Here we want to know what pressure brings the band gap of BP (zinc blende) to 1.20 eV, within a tolerance of 0.01 eV. Each step is a calculation with PBE using VASP. For this question, the allowed settings are 0, 5, 10 and 20 GPa. A run at any other setting is not possible.

As a first run, we take 0 GPa. This gives 1.24 eV. Because we started at an extreme setting and the result was too high, there is only one direction left to go. Next comes 5 GPa, which gives 1.20 eV. That is within the tolerance of the target, so the search is finished.